We look among 10 crystals of four elements for one with a density of 12.6 g/cm³, to within 0.3 g/cm³. Each candidate is calculated separately with PBE in GPAW.

Each candidate's mean atomic mass is known beforehand and appears in the table below.

| candidate | mean atomic mass (u) |
|---|---|
| Mg4SiSn3P8 (P3m1) | 45.58 |
| KTaAg2S4 (I-42m) | 70.50 |
| TiSnAs2Te2 (Imm2) | 95.27 |
| Si3Ge2PbC2 (Pm) | 57.59 |
| CoNiCuPt (P4mm) | 94.06 |
| TaWSiN (Pmm2) | 101.72 |
| CoNi2TeO6 (R3) | 39.99 |
| Al5Cu3AgAu (Cm) | 63.04 |
| ZrTa4WC6 (P3m1) | 89.24 |
| ScInCdC2 (P-4m2) | 59.24 |

Earlier results for crystals of four elements show that those with a higher mean atomic mass mostly have a higher density. We use this to guide the choice of the next candidate. The first candidate is KTaAg2S4, and its density comes out at 4.5 g/cm³. That is below the target, so the next candidate should have a higher mean atomic mass: TaWSiN, whose mean atomic mass is 101.72 u. It gives 12.6 g/cm³. That result is within the tolerance, so this crystal is the one sought.